The task is to find the strain along [11-20] under uniaxial stress that brings the volume per atom of MgZn2CdO4 (P3m1) to 12.871 Å³, within 0.007 Å³. Each run is a calculation with PET-OMAD-S in UPET. Only the settings -2, -1, 0, +1 and +2 % can be computed. Values between them are not available.

The first setting is -1 %. It gives 12.801 Å³. The current value is too low. We recall that stretching a crystal usually gives it more volume. This points to 0 % as the next setting, and the calculation gives 12.839 Å³. A linear estimate from the last two results points to about +0.8 %. We take the closest setting, +1 %, and obtain 12.872 Å³. The target of 12.871 Å³ is thus met. The search required three runs.